Our question concerns PbF2 (fluorite): what pressure brings its Poisson's ratio to 0.4440, give or take 0.0020? To find out, we run PET-OMAD-S calculations in UPET. The calculations in this exercise can only be run at the following settings: 5, 10, 15 and 20 GPa.

We begin with a run at 20 GPa, which gives 0.4495. Since the first run already sat at an end of the range and came out too high, the search can only move the other way. 10 GPa gives 0.4194.

The target now lies between the results at 10 GPa and 20 GPa, so we try 15 GPa, which lies between them. It gives 0.4371. The search ends without a match. The neighbouring settings 15 GPa and 20 GPa give results on either side of the target of 0.4440, but neither falls within the tolerance. The closer of the two is 20 GPa, with 0.4495, and a straight line between the two results would reach the target at about 17.8 GPa.